Among 11 crystals that contain titanium, which one comes to a mean nearest-neighbour distance of 2.07 Å, within 0.03 Å? To find out, r2SCAN calculations are run in VASP 6.6.1, one crystal at a time. Each candidate's mean atomic mass is known beforehand:

```
candidate     structure  mean atomic mass (u)
TiV3O8             P2/m                    27
ZrHfTiRuN4         P2/m                    59
TiTa2WSi4          Pmm2                    88
ZrTi3O8           P-42m                    30
TiGe2              Immm                    64
TiAlBi2O6            R3                    59
TiAl2O5            Cmcm                    23
K2TiWO6          P4/mmm                    41
TiVSi2             R-3m                    39
ZrHfTi2Nb2N6         C2                    53
Ti4CN3             Cmmm                    31
```

In previous results for crystals that contain titanium, the mean nearest-neighbour distance is mostly larger when the mean atomic mass is higher. That trend guides which candidate to try.

We start with ZrTi3O8. Its mean nearest-neighbour distance comes out as 1.91 Å.

Below the target. Next is K2TiWO6, with a mean atomic mass of 41 u, which is higher. The calculation gives 2.08 Å.

So this crystal meets the target 2.07 Å, and no further candidates need to be checked.